The question here is which of 8 crystals of three elements reaches a minimum direct gap of 0.82 eV, give or take 0.10 eV. We calculated the minimum direct gap one candidate at a time, using revPBE in GPAW 26.7.0. Before these calculations, the crystal structures had been relaxed with PBE.

To guide the search, the table shows the known mean atomic mass of each candidate.

```
candidate,structure,mean atomic mass (u)
InAlSb2,R3m,96.33
SiGeO4,P-42_1m,27.45
HfSnO4,P-4m2,60.20
ZnAl2O4,spinel,26.19
Si2GeN4,P2_1/m,26.40
HfTiS4,P-4m2,59.10
Zr3HfSe8,P-4m2,90.33
MgHgS2,R3m,72.25
```

Among crystals of three elements, earlier results show that a smaller minimum direct gap is mostly found where the mean atomic mass is higher. This guided our choice.

1. First we calculated SiGeO4: 2.67 eV.
2. This is too high, so next we tried a crystal with a higher mean atomic mass: HfSnO4, whose mean atomic mass is 60.20 u. It gives 1.97 eV.
3. The value is above the target, so we picked Zr3HfSe8, which has a higher mean atomic mass (90.33 u). Its result is 0.39 eV.
4. This is lower than we want, so we went to MgHgS2, whose mean atomic mass of 72.25 u is lower. We get 0.80 eV.

This crystal fits the target of 0.82 eV, and the search ends after four runs.